For TiSiGe (F222), the density depends on the strain along [001] under uniaxial stress. The aim is a density of 5.414 g/cm³, within 0.006 g/cm³. We calculate it with PBE in CP2K. Calculations are available only at the following settings: -3, -2, -1 and 0 %.

The first setting is 0 %. It gives 5.366 g/cm³. So far the result is too low. It is known that stretching a crystal usually lowers its density. The search therefore moves to -2 %. The value there is 5.428 g/cm³. The results at -2 % and 0 % bracket the target. We choose -1 %, which lies between them. The value is 5.398 g/cm³. The settings -2 % and -1 % are neighbours, and the target of 5.414 g/cm³ lies between their results. Neither result is within the tolerance. The closest is -2 %, with 5.428 g/cm³. A straight line between the two results reaches the target at about -1.5 %.